The question is which of 14 crystals of three elements has an elastic constant C44 of 55.1 GPa to within 4.0 GPa. The elastic constant C44 is obtained candidate by candidate from PET-OMAD-S calculations in UPET 0.3.1. We begin from the mean nearest-neighbour distances obtained in earlier calculations, shown for each candidate in the table that follows.

| candidate | structure | mean nearest-neighbour distance (Å) |
|---|---|---|
| Ga6PN5 | P3m1 | 1.9757 |
| ZnSiSb2 | I-42d | 2.5953 |
| NaMgSb | P4/nmm | 2.9760 |
| Cd4CCl4 | I4/mmm | 2.5466 |
| Nb3Al3N8 | R-3m | 1.9715 |
| VMoN2 | R-3m | 2.0669 |
| CuRuMo2 | P4mm | 2.6101 |
| BeHgS2 | P-4m2 | 2.2336 |
| TiWN2 | P-6m2 | 2.1416 |
| LiAlSn | half-Heusler | 2.7609 |
| Ta2Nb4C3 | P-3m1 | 2.1797 |
| Li3MgAl4 | P-4m2 | 2.7831 |
| TaFeSb | half-Heusler | 2.5502 |
| SrWO3 | cubic perovskite | 2.1502 |

To decide which candidate to try, we rely on earlier results for crystals of three elements, in which those with a larger mean nearest-neighbour distance mostly have a lower elastic constant C44. LiAlSn is calculated first, and its elastic constant C44 is 34.2 GPa. As this falls short, the next choice is CuRuMo2, whose mean nearest-neighbour distance of 2.6101 Å is smaller, and its result is 46.7 GPa. The linear estimate from the last two results is a mean nearest-neighbour distance of roughly 2.5088 Å. Among those left, Cd4CCl4, at 2.5466 Å, is nearest, and its calculation gives 29.3 GPa. The result for Cd4CCl4 moved away from the target, against the rule of thumb, so the mean nearest-neighbour distance is not all that counts. The search continues nonetheless. Since the result is below the target, we turn to a crystal with a smaller mean nearest-neighbour distance, namely BeHgS2 (2.2336 Å). It gives 40.4 GPa. That is too low, so the next candidate should have a smaller mean nearest-neighbour distance: TiWN2, with 2.1416 Å, which gives 192.1 GPa. A linear estimate based on the last two results gives a mean nearest-neighbour distance of about 2.2247 Å, and Ta2Nb4C3, with 2.1797 Å, is closest among the remaining candidates. Its result is 52.3 GPa. The search is thus finished after six runs, since this crystal is the one we set out to find.